## Search among films that contain antimony for a specified minimum direct gap

This section searches 11 films that contain antimony for one with a minimum direct gap of 1.9 eV within 0.1 eV. Each candidate's minimum direct gap is calculated in turn with PBE, using Quantum ESPRESSO 7.5. The candidates and their mean nearest-neighbour distance, as obtained in earlier calculations, are tabulated below.

```
candidate          crystal structure                     film  mean nearest-neighbour distance (Å)
SrSb2O6(11-20)                 P-31m                    8.1 Å                                2.018
AlGaSbAs(11-20)                 P3m1                   10.6 Å                                2.538
Ga2BiSb(11-20)                   R3m                    8.9 Å                                2.710
In4SbAsP2(010)                    Cm                    4.4 Å                                2.575
GaInSb2(11-20)                   R3m                    4.5 Å                                2.698
AlSb(110)                zinc blende                    4.4 Å                                2.636
CdSb(001)                       Pbca                    8.7 Å                                2.833
Al2InSbP2(010)                     –  12 Å, Sb at the surface                                2.429
Ga4In2SbAsP4(100)                  –   8 Å, Sb at the surface                                2.425
GaIn2SbP2(11-20)                P3m1                    8.5 Å                                2.533
Al2SbP(11-20)                    R3m                    4.1 Å                                2.397
```

Earlier results for films that contain antimony show that those with a larger mean nearest-neighbour distance mostly have a smaller minimum direct gap, and this guides the choice of candidates.

In4SbAsP2(010) is taken first, and its minimum direct gap is 1.7 eV. This is too low, so a crystal with a smaller mean nearest-neighbour distance comes next: GaIn2SbP2(11-20), whose mean nearest-neighbour distance is 2.533 Å. It gives 0.9 eV. GaIn2SbP2(11-20) does not follow the expected trend: its result is further from the target. The mean nearest-neighbour distance alone is therefore not a reliable guide, and the search carries on. Since the result is below the target, SrSb2O6(11-20) is chosen next for its smaller mean nearest-neighbour distance of 2.018 Å. Its result is 1.9 eV. This crystal is therefore the one being looked for.